Data on ZrPbSeO2 (P4mm): biaxial strain in the (100) plane and the resulting in-plane stress

The aim is to find the biaxial strain in the (100) plane at which the in-plane stress of ZrPbSeO2 (P4mm) reaches -2.939 GPa, to within 0.300 GPa. The in-plane stress is calculated with PBE in VASP. Calculations are available only at the following settings: -2, -1, +1 and +2 %.

At -1 %, the first run yields -1.423 GPa. As the result to date is too high, and because more stretching needs more tensile stress, the search moves to -2 %. This gives -2.920 GPa. The result agrees with the target of -2.939 GPa within the tolerance, so the search stops here.